**Finding the share of Ag replaced by Cu that gives Ag (hcp) a chosen lattice parameter a**

At which share of Ag replaced by Cu does the lattice parameter a of Ag (hcp) reach 2.87 Å, within 0.02 Å? Calculations with PBEsol in VASP answer this. The choice is limited to 0, 25, 50, 87.5 and 100 %, since runs are possible only there.

At 87.5 %, the first run gives 2.58 Å.

A second run is needed to find the direction, as the value is too low. At 25 % it gives 2.80 Å.

Through the last two results, a straight line meets the target at about 5 %, so the next run is at 0 %. It gives 2.87 Å.

This meets the target of 2.87 Å within the tolerance after three runs.